We wish to determine the share of Si replaced by Ga that brings the lattice parameter a of TiSi2 (Fddd) to 4.91 Å, to within 0.01 Å. The calculations are made in SevenNet with SevenNet-l3i5. In the present case, a calculation can be run at 0, 4.17, 6.25 and 25 % only.

To begin with, we try 6.25 %, and the result is 4.84 Å.

We are below the target, and from one result we cannot yet tell the direction. We therefore calculate at 0 % as well, with the result 4.81 Å.

If we draw a straight line through the last two runs, it meets the target at roughly 20.8 %. We therefore take the nearest available setting, 25 %, and obtain 4.91 Å.

With 4.91 Å at 25 %, the target has been met. We needed three runs altogether.